Screening of crystals of space group P3m1 by Young's modulus

Target for this search: a Young's modulus of 48.20 GPa, within 6.00 GPa, among 13 crystals of space group P3m1. The candidates are calculated one by one with PET-OMAD-S in UPET.

From previous calculations, the following values of the volume per atom are known for the candidates.

| candidate | volume per atom (Å³) |
|---|---|
| AlInSbAs | 28.60 |
| SrAlSnH | 21.41 |
| MgPb2SeS2 | 23.83 |
| Ge4SnPb | 27.64 |
| VAlC2 | 10.41 |
| MoGeC2 | 12.28 |
| InB2SbP2 | 17.83 |
| MgCd5Se3S3 | 26.06 |
| Mg2BeAsP | 17.61 |
| Ga3In2AuBi6 | 33.67 |
| Zn3Hg3Se5S | 24.90 |
| ScAl4GaN6 | 11.21 |
| ZnSiSb2 | 27.26 |

The choice is guided by a trend seen in earlier results for crystals of space group P3m1: where the volume per atom is larger, the Young's modulus is mostly lower.

The search began with MgPb2SeS2. Its Young's modulus came out as 76.26 GPa. The value lies above the target. The next calculation was for ZnSiSb2, which has a larger volume per atom (27.26 Å³), and the result was 51.81 GPa. This identifies the crystal in question, and no further candidates were examined.